To establish the biaxial strain in the (010) plane that gives GaAgSO (Pmm2) a volume per atom of 16.698 Å³, within 0.030 Å³, a series of PBEsol calculations is run in VASP. Calculations are available only at -3.6, -2.4, -1.2 and 0 %.

At -2.4 %, the starting point, the calculation gives 16.479 Å³.

The value obtained so far is too low. Since stretching a crystal usually gives it more volume, the next setting is -1.2 %, which gives 16.682 Å³.

This satisfies the tolerance. The search therefore ends, having required two runs in total.